**Locating the pressure that yields a desired lattice parameter c for CO2 (rutile)**

At which pressure does the lattice parameter c of CO2 (rutile) reach 4.4259 Å, within 0.0200 Å? We answer this with HSE06+D3 calculations in VASP 6.6.1. No setting other than 0, 2, 4 and 6 GPa can be sampled.

The search begins at 4 GPa, with a result of 4.4894 Å. The value obtained so far is too high. It is known that pressure usually shortens the lattice parameters, so the search moves to 6 GPa and obtains 4.4145 Å. The result is close enough to the target of 4.4259 Å, so no further runs are needed. By interpolation, the setting for exactly 4.4259 Å is about 5.70 GPa.